The target is a minimum direct gap of 1.526 eV for SiGe2SnO8 (P-1), with a tolerance of 0.009 eV. The setting varied is the biaxial strain in the (001) plane. Each run uses PBE in GPAW. Runs were possible only at the settings -0.5, 0, +0.5 and +1 %.

At 0 %, the calculation yields 1.468 eV. The value is too low. A single run cannot show the trend, so we also run at −0.5 %. That gives 1.528 eV. This is close enough to the target value of 1.526 eV. The search therefore ends.